The task is to find the share of Cd replaced by Mg that gives CdSe (zinc blende) a maximum zone-centre vibration frequency of 271.4 cm⁻¹. The result may differ from the target by 3.0 cm⁻¹. Each run uses PET-OMat-S in UPET 0.3.1. Runs can be carried out at 0, 33.3, 50, 83.3 and 100 % and at no other settings.

The first run is at 83.3 %. It gives 291.5 cm⁻¹. The first value lies above the target. One run cannot tell which way to move. A second run at 100 % gives 295.1 cm⁻¹. The direction was wrong. The next run goes the other way, to 50 %. It gives 280.4 cm⁻¹. A straight line through the last two runs reaches the target at about 19 %. The nearest available setting is 33.3 %. It gives 272.8 cm⁻¹. This is within the tolerance of the target. The search stops here.